The question addressed here is at which strain along [100] under uniaxial stress the volume per atom of Si3Ge3Sn2 (Cm) equals 25.27 Å³ to within 0.02 Å³. Calculations with GFN1-xTB in tblite 0.8.0 are used to answer it. The available runs are restricted to the settings -2, -1, 0, +1 and +2 %.

A first calculation at 0 % gives 25.05 Å³.

The last value was too low. Because stretching a crystal usually gives it more volume, the search continued at +2 %, where the value is 25.27 Å³. The value is within the tolerance of the target, so the search stops here, after two runs in total.